The task is to find the share of S replaced by Se that brings the lattice parameter c of AlAgS2 (P3m1) to 6.860 Å, within 0.004 Å, with HSE06 calculations in the unnamed plane-wave code. Runs could be performed at 0, 5.56, 12.5 and 25 % and at no other settings.

The initial run at 12.5 % yields 6.896 Å. The value is too high, but one run cannot show the direction. A second run at 5.56 % gives 6.876 Å. A linear estimate from the last two runs puts the target near 0.0 %. The closest setting available is 0 %, which gives 6.858 Å. The search thus ends after three runs, the target of 6.860 Å being met within the tolerance.